Which of 9 films that contain vanadium has a surface energy of 1.5 J/m², within 0.1 J/m²? We calculate the surface energy one candidate at a time with PBEsol in VASP. For each candidate, we already know the mean nearest-neighbour distance from previous calculations. The table collects these values.

| candidate | crystal structure | film | mean nearest-neighbour distance (Å) |
|---|---|---|---|
| VNi2(001) | Immm | 3.8 Å | 2.50 |
| VS(001) | Pnma | 5.7 Å | 2.29 |
| VPt2(001) | Immm | 12.6 Å | 2.67 |
| YVO4(110) | I4_1/amd | 5.0 Å | 1.80 |
| VNiPt(001) | C2/c | 10.7 Å | 2.52 |
| V2AlC(11-20) | P6_3/mmc | 7.2 Å | 2.12 |
| VC(001) | rock salt | 10.3 Å | 2.00 |
| NbVO4(100) | I-4m2 | 7.7 Å | 1.90 |
| TiVCN(110) | P4/mmm | 6.2 Å | 2.02 |

For films that contain vanadium, earlier results link a larger mean nearest-neighbour distance to a higher surface energy in most cases, and we pick candidates accordingly. Our first calculation, for V2AlC(11-20), yields 3.2 J/m². We need a lower result, so we take NbVO4(100), with a smaller mean nearest-neighbour distance of 1.90 Å. The calculation gives 0.8 J/m². A straight line through the last two results puts the target at a mean nearest-neighbour distance of about 1.96 Å. Of the crystals left, VC(001) comes nearest, with 2.00 Å. It gives 1.5 J/m². This is the crystal we look for, and no further candidates are needed.